The maximum atomic spin moment of Al3CoNi2 (P4/mmm) should come to 0.42 μB, within 0.01 μB. The question is which biaxial strain in the (001) plane achieves this. Runs with WC in SIESTA 5.4.2 are used to find out. All structures had first been relaxed with PBEsol. Only -1, 0, +1 and +2 % can be used. Other settings are not available for runs.

The first run is at 0 %. It gives 0.33 μB. Too low so far. To find the direction, the next run is at +2 %. The result is 0.42 μB. The target is met. The search ends here, after two runs.